Using HSE03 in VASP, we look for the pressure that gives SrTiO3 (cubic perovskite) a minimum direct gap of 3.45 eV, within 0.01 eV. The crystal structures had been relaxed beforehand with another method, PBE. We are restricted to the settings 0, 4, 8, 12 and 16 GPa, since these are the only ones for which calculations can be run.

The search starts at 0 GPa, where the calculation gives 3.30 eV. Because the opening run used a setting at the end of the range and fell short, every remaining candidate lies on a single side of it. We take 4 GPa next and obtain 3.35 eV. A linear estimate from the last two runs places the target near 12.0 GPa. We take the nearest available setting, 12 GPa, and obtain 3.42 eV. The last two runs, joined by a straight line, point to roughly 15.4 GPa. At 16 GPa, the nearest available setting, the result is 3.45 eV. The result meets the target of 3.45 eV within the tolerance, which ends the search after four runs.